The aim was to find which of 9 crystals that contain carbon had a basal-plane Drude plasma energy of 3.4 eV, within 0.1 eV. The basal-plane Drude plasma energy was calculated for one candidate at a time with PBEsol in VASP 6.6.1.

Earlier calculations had already given the volume per atom for every candidate, as shown in the following table.

| candidate | structure | volume per atom (Å³) |
|---|---|---|
| Zr2C | CdI2 type | 16.914 |
| ZrVC2 | R-3m | 10.650 |
| TiMoC | R3m | 12.445 |
| HfMoC | P3m1 | 13.793 |
| TiAlC2 | R-3m | 9.797 |
| Hf2TiCN2 | P-3m1 | 10.988 |
| LaRuC | P4/nmm | 18.802 |
| TiTa2C3 | I4/mmm | 10.657 |
| TaNb2CN2 | P-6m2 | 10.841 |

Among crystals that contain carbon, a larger volume per atom mostly went with a lower basal-plane Drude plasma energy in earlier results, and the search made use of this. First, TiAlC2 was calculated, giving 6.2 eV. Being too high, this pointed to a crystal with a larger volume per atom. The choice was Zr2C, with 16.914 Å³, and it gave 3.6 eV. The result was above the target, and the next candidate was chosen with a larger volume per atom. This was LaRuC (18.802 Å³), which gave 3.5 eV. This crystal satisfied the target within the tolerance, and no further candidates were checked.